Which biaxial strain in the (0001) plane gives WS2 (P6_3/mmc) a minimum direct gap of 1.389 eV within 0.030 eV? Runs with rVV10 in the unnamed plane-wave code answer this. Of all settings, only -1.5, 0, +1.5 and +3 % can be used for runs.

Starting at 0 %, the result is 1.698 eV. The value is too high, and the direction is not yet known. A second run at +1.5 % gives 1.522 eV.

By a straight line through the last two runs, the target lies at about +2.6 %. Run at +3 %, the nearest available: 1.371 eV. Done: +3 %, 1.371 eV, after three runs.